The aim is to find, among 11 crystals that contain barium, a crystal whose volume per atom is 22.6 Å³ to within 0.7 Å³. The volume per atom was computed with PBEsol in VASP 6.6.1, one candidate at a time. For all candidates, the mean atomic mass is already known. The values are given in the following table.

```
candidate,mean atomic mass (u)
Ba2CaWSe6 (I4/m),97
Ba2Ca2Cu3HgO8 (P4/mmm),55
BaSrSi4 (P2/m),56
BaNb2SnO6 (P4/mmm),54
Ba2Ag2BiSb (P-3m1),137
Ba2YNbO6 (Fm-3m),55
Ba2WMoO8 (I-4),57
BaSrBi (Imm2),145
BaHg2As2 (I4/mmm),138
Ba2TaIrO6 (P4/mmm),74
BaZrCl2O2 (P4mm),55
```

For crystals that contain barium, earlier results indicate that the volume per atom is mostly larger where the mean atomic mass is higher. The choice of candidates follows this trend.

We started with Ba2TaIrO6, which gives 13.3 Å³. This is below the target, so we turned to Ba2Ag2BiSb, whose mean atomic mass of 137 u is higher. Its result is 31.1 Å³. The linear estimate based on the last two results is a mean atomic mass of about 107 u. We therefore calculated Ba2CaWSe6, whose mean atomic mass of 97 u is the closest among those left, and obtained 27.4 Å³. After three runs, the search was stopped without a match. Read together with the selection rule, the computed values point to a mean atomic mass between 74 u and 97 u, but none of the remaining candidates lies in that range. Of all results, that of Ba2CaWSe6 came closest, at 27.4 Å³.